## Dependence of the lattice parameter b of ScTi3N4 (Cmmm) on share of N replaced by C

A target lattice parameter b of 8.56 Å, with a tolerance of 0.01 Å, is set for ScTi3N4 (Cmmm). The required share of N replaced by C is located by calculations with GFN1-xTB in tblite. Only the settings 0, 6.25, 12.5 and 25 % are available for runs.

A first run is made at 6.25 % and gives 8.50 Å. A second run at 0 % is needed, because the first value is too low and one run gives no direction. It yields 8.48 Å. A straight line through the last two runs reaches the target at about 25.0 %. The nearest available setting, 25 %, gives 8.55 Å. With this, 8.56 Å is reached within the tolerance, and no further setting is tried.